Which of 12 crystals of space group P3 has a minimum direct gap of 5.26 eV, within 0.20 eV? The minimum direct gap is calculated with r2SCAN in VASP 6.6.1, one candidate at a time.

The mean atomic mass of each candidate is already known:

```
candidate    mean atomic mass (u)
TiSi3O8                     21.68
Si2GeSnSe8                  73.27
Na2SnBiAsS6                 58.27
Si2GeSnS8                   42.00
ZrSi2GeO8                   29.00
ZrSi3O8                     25.29
Mg6Te4SeS                   63.94
Cd6Te4SeS                  107.99
Si3CO8                      18.69
HfSi2CO8                    31.22
ScGaIn4N6                   54.83
TiSi2GeO8                   25.39
```

Earlier results for crystals of space group P3 show that those with a higher mean atomic mass mostly have a smaller minimum direct gap. This guides the choice among the candidates.

Starting with Mg6Te4SeS, the result is 2.62 eV. To raise the result, a crystal with a lower mean atomic mass is taken: ZrSi2GeO8 (29.00 u). Its result is 5.30 eV. This crystal meets the target of 5.26 eV within the tolerance and is the one that was looked for.